Finding the strain along [100] under uniaxial stress that gives ZnCd3Se4 (Pm) a chosen band gap

Let's find the strain along [100] under uniaxial stress at which the band gap of ZnCd3Se4 (Pm) hits 0.437 eV, within 0.005 eV. We use GPAW with PBEsol+D3(BJ) for each run. The crystal structures were relaxed beforehand with r2SCAN, and these calculations start from those structures. The settings we can run are 0, +0.8, +1.6 and +2.4 %, and those are the only ones available to us.

We begin at 0 %, which gives 0.531 eV. Since the first run sat at one end of the range and its value was already too high, there is only one direction left to go. So we move to +0.8 %, which gives 0.500 eV. A straight line through the two most recent points crosses the target at about +2.43 %. Running at the nearest setting, +2.4 %, gives 0.436 eV. This is close enough to 0.437 eV, and we can stop after three runs.